There are 11 crystals that contain tungsten to choose from, and the target is a longitudinal speed of sound of 6.610 km/s, within 0.070 km/s. Each candidate gets its own SevenNet-l3i5 calculation in SevenNet.

As a starting point, here is the mean nearest-neighbour distance of each candidate from earlier calculations.

| candidate | structure | mean nearest-neighbour distance (Å) |
|---|---|---|
| ZrAl6W | P4/mmm | 2.74 |
| HfWMo2N4 | C2/m | 2.16 |
| Ga3WMo2O12 | C2/m | 1.95 |
| W3Si5Ge | Cm | 2.62 |
| Ti2VWSi4 | Pmm2 | 2.57 |
| TiWCN | R3m | 2.13 |
| Nb2W3 | R-3m | 2.77 |
| TiAl6W | P4/mmm | 2.70 |
| HfRu2W | Pmmm | 2.76 |
| Ta2WCN2 | P3m1 | 2.19 |
| Cu2Ir2W3Mo | Pm | 2.69 |

Previous results offer a hint for crystals that contain tungsten: where the mean nearest-neighbour distance is larger, the longitudinal speed of sound is mostly lower.

1. A calculation for HfRu2W opens the search and yields 4.050 km/s.
2. Below the target, then. Next in line is Ga3WMo2O12, chosen for its smaller mean nearest-neighbour distance of 1.95 Å, and it gives 6.590 km/s.

That matches the target of 6.610 km/s, so this crystal is the one sought.